**A target formation energy among crystals that contain molybdenum**

This section looks for a crystal among 15 crystals that contain molybdenum whose formation energy is -0.22 eV/atom, give or take 0.04 eV/atom. Candidates are calculated one by one with PBE+D3(BJ) in GPAW. The table below summarizes what earlier calculations give for the mean nearest-neighbour distance of each candidate.

```json
[
  {"candidate": "ReW2MoS8 (P-6m2)", "mean nearest-neighbour distance (Å)": 2.40},
  {"candidate": "NbW2MoSe5S3 (Pm)", "mean nearest-neighbour distance (Å)": 2.46},
  {"candidate": "NbMoSn2S8 (Pmm2)", "mean nearest-neighbour distance (Å)": 2.47},
  {"candidate": "ZrMoTe2Se2 (Cm)", "mean nearest-neighbour distance (Å)": 2.65},
  {"candidate": "W2Mo2Te7Se (Pm)", "mean nearest-neighbour distance (Å)": 2.69},
  {"candidate": "Ta3MoSeS7 (P3m1)", "mean nearest-neighbour distance (Å)": 2.46},
  {"candidate": "Mo2PTe2 (R-3m)", "mean nearest-neighbour distance (Å)": 2.57},
  {"candidate": "Ta2NbMoS8 (P-6m2)", "mean nearest-neighbour distance (Å)": 2.45},
  {"candidate": "LiMo3Te6 (P-3m1)", "mean nearest-neighbour distance (Å)": 2.74},
  {"candidate": "MoTeSe (P6_3mc)", "mean nearest-neighbour distance (Å)": 2.59},
  {"candidate": "ReMoS4 (Pmma)", "mean nearest-neighbour distance (Å)": 2.39},
  {"candidate": "TiMoS4 (P-3m1)", "mean nearest-neighbour distance (Å)": 2.41},
  {"candidate": "Ta2Mo2O11 (R-3m)", "mean nearest-neighbour distance (Å)": 1.81},
  {"candidate": "NbMo3Se5S3 (Pm)", "mean nearest-neighbour distance (Å)": 2.46},
  {"candidate": "PtMo3S8 (P-6m2)", "mean nearest-neighbour distance (Å)": 2.41}
]
```

Among crystals that contain molybdenum, earlier results indicate that the mean nearest-neighbour distance and the formation energy tend to rise together. This is used to guide the choice.

The search opens with Ta2Mo2O11, and its formation energy is -2.37 eV/atom.

That is too low, so we turn to a crystal with a larger mean nearest-neighbour distance: ZrMoTe2Se2, whose mean nearest-neighbour distance is 2.65 Å. It gives -0.65 eV/atom.

Since the result is below the target, the next candidate should have a larger mean nearest-neighbour distance. We pick LiMo3Te6 (2.74 Å), which gives -0.17 eV/atom.

A linear estimate from the last two results points to a mean nearest-neighbour distance near 2.73 Å. The nearest remaining candidate is W2Mo2Te7Se, at 2.69 Å, which yields -0.22 eV/atom.

This crystal fits the target of -0.22 eV/atom, which ends the search.